We search for the strain along [111] under uniaxial stress that brings the volume per atom of EuO (rock salt) to 16.24 Å³ within 0.01 Å³, using PBE in VASP 6.6.1. The setup permits calculations at -1, -0.5, 0, +0.5 and +1 % and at no other settings.

We start at 0 % and obtain 16.16 Å³.

The current result is too low, and stretching a crystal usually gives it more volume. The search therefore tries +1 % next and obtains 16.24 Å³. This lies within the tolerance around the target of 16.24 Å³, so the search stops after two runs.